A substitution energy of −1.83 eV, within 0.20 eV, is the target of this search among 10 point defects in crystals that contain tin. For each candidate, the substitution energy is obtained from a separate SevenNet-0+D3(BJ) calculation in SevenNet.

Earlier calculations provide the change in volume per atom for each candidate. These values are collected below.

| candidate | crystal structure | defect | change in volume (%) |
|---|---|---|---|
| SnSiO4 | Cmmm | Bi-doped, cell of 24 atoms | 8.83 |
| TiSnSe4 | P3m1 | Sb-doped, cell of 24 atoms | −0.41 |
| HfSnSe2S2 | P3m1 | F-doped, cell of 24 atoms | −3.56 |
| SnSeS | Cm | Al-doped, cell of 24 atoms | −2.03 |
| GeSn3O8 | Pmmm | F-doped, cell of 24 atoms | 2.53 |
| Mg2SiSnN4 | I-4 | Bi-doped, cell of 32 atoms | 3.42 |
| TiSnS4 | P3m1 | In-doped, cell of 24 atoms | 0.38 |
| SnS2 | CdI2 type | Hf-doped, cell of 27 atoms | −1.25 |
| HfSn3SeS7 | R3m | Ga-doped, cell of 48 atoms | −0.79 |
| Sn2SeS3 | P3m1 | Ga-doped, cell of 36 atoms | −1.06 |

The choice of candidates is guided by earlier results for point defects in crystals that contain tin, in which a larger change in volume per atom mostly goes with a higher substitution energy.

The first candidate is In-doped TiSnS4, for which a substitution energy of 0.29 eV is obtained. This result is above the target, so a crystal with a smaller change in volume per atom is taken next: Al-doped SnSeS, whose change in volume per atom is −2.03 %. It gives −0.93 eV. The last result exceeds the target. A candidate with a smaller change in volume per atom is therefore calculated: F-doped HfSnSe2S2 (−3.56 %), which yields −1.71 eV. This is within the tolerance around the target of −1.83 eV, so this crystal is the one sought. The search is ended after three runs.